The question is at which biaxial strain in the (100) plane the volume per atom of In5As4P (Imm2) equals 28.89 Å³, to within 0.04 Å³. It is answered by vdW-DF-cx calculations carried out in SIESTA 5.4.2. Runs are available only at the following settings: 0, +0.75, +1.5 and +2.25 %.

At 0 %, the calculated value is 28.34 Å³. Because stretching a crystal usually gives it more volume, and the value obtained so far is too low, the search moves to +1.5 %. This run gives 28.90 Å³. This meets the target within the tolerance, which concludes the search.